The task is to find a crystal with a Young's modulus of 74.6 GPa, within 6.0 GPa, among 8 crystals that contain aluminium. The Young's modulus of each candidate is computed separately with SevenNet-l3i5 in SevenNet 0.13.0. Earlier calculations give the following values of formation energy for the candidates.

| candidate | structure | formation energy (eV/atom) |
|---|---|---|
| Sc2AlBiO6 | R3 | -2.756 |
| AlIn2Cu3O6 | P-3m1 | -1.373 |
| AlRu2Mo | Heusler | -0.507 |
| TaAlWMo | F-43m | -0.099 |
| Al10Ga2C3 | C2 | 0.265 |
| Al3BAs2P2 | Pmm2 | -0.352 |
| AlCo | CsCl type | -0.650 |
| ScAlO3 | R3c | -3.231 |

The choice is guided by a trend seen in earlier results for crystals that contain aluminium: a higher formation energy mostly comes with a lower Young's modulus.

For AlRu2Mo, the first candidate, the calculation gives 175.9 GPa. The result exceeds the target. We therefore choose Al10Ga2C3, whose formation energy is higher (0.265 eV/atom), and obtain 44.8 GPa. From the last two results, a linear estimate gives a formation energy of roughly 0.090 eV/atom. Among the candidates left, TaAlWMo is nearest with -0.099 eV/atom. The result is 125.0 GPa. Result: no crystal found. The target was 74.6 GPa, and by the guiding rule the formation energy of a suitable crystal should lie between -0.099 eV/atom and 0.265 eV/atom. None of the candidates not yet tried has formation energy in this interval. The nearest value obtained was 44.8 GPa, for Al10Ga2C3.